Finding the share of Cs replaced by Rb that gives Cs4Au7Sn2 (R-3m) a target mean nearest-neighbour distance

The question addressed here is what share of Cs replaced by Rb gives Cs4Au7Sn2 (R-3m) a mean nearest-neighbour distance of 2.9342 Å, to within 0.0010 Å. Each step is a calculation with PBEsol, carried out in VASP 6.6.1. The available settings are limited to 0, 25, 50, 75 and 100 %.

Run 1 is at 100 % and gives 2.9176 Å. An undershoot at the very first run, which used the outermost setting, leaves a single direction open. Moving one step in that direction, to 75 %, gives 2.9242 Å. The direction was correct but the step too short. A run at 25 % returns 2.9387 Å. A straight line through the last two runs reaches the target at about 41 %. The nearest available setting is 50 %, which gives 2.9317 Å. The settings 25 % and 50 % are adjacent, and their results bracket 2.9342 Å. Neither is close enough, so no setting is accepted. The nearest result is 2.9317 Å, from 50 %, and a straight line between the two points crosses the target at about 41 %.

For reference, the runs are summarised below in the order in which they were performed.

| share replaced (%) | mean nearest-neighbour distance (Å) |
|---|---|
| 100 | 2.9176 |
| 75 | 2.9242 |
| 25 | 2.9387 |
| 50 | 2.9317 |